The question is which pressure brings the minimum direct gap of K2Te (antifluorite) to 2.80 eV within 0.03 eV. It is answered by runs with PBE in Elk. All calculations start from structures relaxed with r2SCAN. Runs are possible only at 0, 1, 2 and 4 GPa.

The search begins at 0 GPa, which gives 2.23 eV. At the extreme setting of the first run, the value is too low. This leaves settings on one side only. The search moves to 1 GPa. It gives 2.40 eV. By a straight line through the last two results, the target lies at about 3.4 GPa. The nearest setting available is 4 GPa. There the result is 2.78 eV. This meets the target of 2.80 eV. The search took three runs.